### Searching among crystals that contain cadmium for a crystal with a set shear modulus

Goal: one of 13 crystals that contain cadmium with a shear modulus of 32.77 GPa, within 0.80 GPa. Candidates are calculated singly with Stillinger-Weber in LAMMPS. The table gives the volume per atom of each candidate, taken from earlier calculations.

| candidate | volume per atom (Å³) |
|---|---|
| Cd4Hg2TeSe5 (P3m1) | 28.71 |
| Zn4Cd4TeSeS6 (Fmm2) | 23.60 |
| Cd4HgS5 (R3m) | 24.89 |
| ZnCdHg2Te4 (I-42m) | 32.37 |
| Cd6TeS5 (C2) | 26.21 |
| Cd6Te3Se2S (P3m1) | 30.20 |
| ZnCd2Hg3Te6 (P1) | 32.84 |
| ZnCd3SeS3 (Pmm2) | 24.29 |
| Cd4HgTe5 (P3m1) | 33.93 |
| ZnCd2Te3 (Pm) | 32.00 |
| Cd2SeS (R3m) | 26.23 |
| CdHg4S5 (P3m1) | 25.07 |
| ZnCd8Hg3Se10S2 (P1) | 26.87 |

For crystals that contain cadmium, earlier results link a larger volume per atom to a lower value of shear modulus in most cases. I pick candidates with this in mind. My first run is for ZnCd8Hg3Se10S2, and the result is 29.21 GPa. Too low, so I move to a smaller volume per atom and pick CdHg4S5 (25.07 Å³). The result is 27.21 GPa. The result for CdHg4S5 moved away from the target, against the rule of thumb, so the volume per atom is not all that counts. I continue the search. Since the value is too low, the next candidate should have a smaller volume per atom. Zn4Cd4TeSeS6 (23.60 Å³) is chosen and gives 32.23 GPa. This is the crystal I was looking for, so the search ends here.